Which of the crystals that contain ruthenium has the wanted formation energy?

Which of 11 crystals that contain ruthenium has a formation energy of -0.538 eV/atom, within 0.070 eV/atom? To answer this, we calculate the formation energy with PBE in the unnamed plane-wave code, one candidate at a time.

The table below lists the mean nearest-neighbour distance of each candidate, taken from earlier calculations.

| candidate | mean nearest-neighbour distance (Å) |
|---|---|
| HfRuPb2O6 (P4mm) | 2.134 |
| NbRuPb2O6 (P4/mmm) | 2.148 |
| Ba3TaRu2O9 (P4/mmm) | 2.170 |
| MnRuO3 (R3c) | 1.962 |
| Ba3NaRu2O9 (P6_3/mmc) | 2.146 |
| TiTaRu2 (P2/m) | 2.659 |
| TiPtRu3Si5 (P4mm) | 2.566 |
| Al3Ru4Ge (Im-3m) | 2.601 |
| TaCo3Ru3Mo (Pm) | 2.588 |
| Ru4C (Pm-3m) | 2.164 |
| TaNbCoRu5 (Immm) | 2.729 |

For crystals that contain ruthenium, a larger mean nearest-neighbour distance has mostly gone together with a higher formation energy in earlier results. We use this to decide which candidate to try. The search starts with NbRuPb2O6, which gives -1.535 eV/atom. As the value falls short of the target, a crystal with a larger mean nearest-neighbour distance is chosen next. This is TaCo3Ru3Mo, at 2.588 Å, and the result is -0.118 eV/atom. Too high. TiPtRu3Si5, with a smaller mean nearest-neighbour distance of 2.566 Å, comes next. It yields -0.513 eV/atom. This crystal therefore meets the target, and the search stops after three runs.